**Screening crystals that contain copper for a specified maximum zone-centre phonon frequency without LO shift**

Among 10 crystals that contain copper, one is sought whose maximum zone-centre phonon frequency without LO shift lies within 10.00 cm⁻¹ of 204.39 cm⁻¹. Each candidate is calculated in turn with SevenNet-0 in SevenNet.

Values of mean nearest-neighbour distance from earlier calculations are given for all candidates in the table below.

| candidate | structure | mean nearest-neighbour distance (Å) |
|---|---|---|
| MgCuO2 | Pm | 1.96 |
| CuPtMo2 | Pmm2 | 2.65 |
| Ti2Al2NiCu2Pt | P-4m2 | 2.60 |
| CuBiTe2 | P-4m2 | 2.72 |
| K2CuPbCl6 | Fm-3m | 2.74 |
| Al2CoCuRu2 | P4/mmm | 2.55 |
| AlCu2BS4 | I-4 | 2.08 |
| Al5CoCu3 | P2/m | 2.41 |
| Zn4CuRu | P6/mmm | 2.52 |
| GaCuSe2 | I-42d | 2.44 |

Earlier results for crystals that contain copper show that those with a larger mean nearest-neighbour distance mostly have a lower maximum zone-centre phonon frequency without LO shift. This guides the choice of candidates.

1. First to be calculated is CuBiTe2, with 154.48 cm⁻¹.
2. This is too low, so a crystal with a smaller mean nearest-neighbour distance is taken next: Ti2Al2NiCu2Pt, with 2.60 Å. It gives 274.32 cm⁻¹.
3. The last two results, taken on a straight line, point to a mean nearest-neighbour distance of about 2.67 Å. The next candidate is therefore CuPtMo2 (2.65 Å), giving 198.03 cm⁻¹.

The crystal sought has thus been found, and the search is complete.